We look among 10 crystals of three elements for one with a transverse speed of sound of 5.5 km/s, to within 0.1 km/s. Each candidate is calculated separately with r2SCAN in the unnamed plane-wave code. Earlier calculations give the following values of mean nearest-neighbour distance for the candidates:

| candidate | structure | mean nearest-neighbour distance (Å) |
|---|---|---|
| BaPbO3 | cubic perovskite | 2.324 |
| NbIrRu2 | P4/mmm | 2.744 |
| ZrNbC2 | P-3m1 | 2.317 |
| Al2NiCu | P4/mmm | 2.498 |
| Sc3AlN4 | R-3m | 2.184 |
| RuTeSe | Pmn2_1 | 2.523 |
| LiIn2Rh | Heusler | 2.799 |
| Cd5PbS6 | C2/m | 2.687 |
| Lu3PbS4 | Pm-3m | 2.764 |
| Cr2Pd5Pt | I4/mmm | 2.750 |

In earlier results for crystals of three elements, candidates with a larger mean nearest-neighbour distance mostly showed a lower transverse speed of sound. That trend guides the selection here. We start with Cr2Pd5Pt. It gives 2.4 km/s. Since the value is too low, the next choice is Sc3AlN4, whose mean nearest-neighbour distance of 2.184 Å is smaller. It yields 6.1 km/s. The last two results, joined by a straight line, indicate a mean nearest-neighbour distance of about 2.276 Å. The next candidate is therefore ZrNbC2, whose mean nearest-neighbour distance of 2.317 Å is closest, and the calculation gives 5.3 km/s. Based on the results so far and the rule used to guide the search, the crystal we want should have a mean nearest-neighbour distance between 2.184 Å and 2.317 Å. None of the remaining untried candidates falls in that range. The closest result was that of ZrNbC2, at 5.3 km/s.